In this example, the share of C replaced by Si is sought at which the lattice parameter a of NbC (rock salt) reaches 5.052 Å, within 0.030 Å. The question is answered by calculations with PBE in Quantum ESPRESSO 7.5. It should be kept in mind that runs are possible at 0, 50, 75 and 100 % and at no other settings.

First, the calculation is run at 100 %, giving 5.145 Å. A value that is too high was found at the first setting, which lies at the edge of the available range. All remaining candidates are on one side of it. 50 % is therefore chosen, and the result is 4.840 Å. From the last two runs, a straight line gives about 85 % for the target. The closest available setting, 75 %, is chosen, and 5.000 Å is found. No available setting gives a result within the tolerance. The target, 5.052 Å, falls between the results of 75 % and 100 %, which are adjacent settings. Of these, 75 % comes closest, with 5.000 Å. If a straight line is drawn between the two results, it meets the target at roughly 84 %.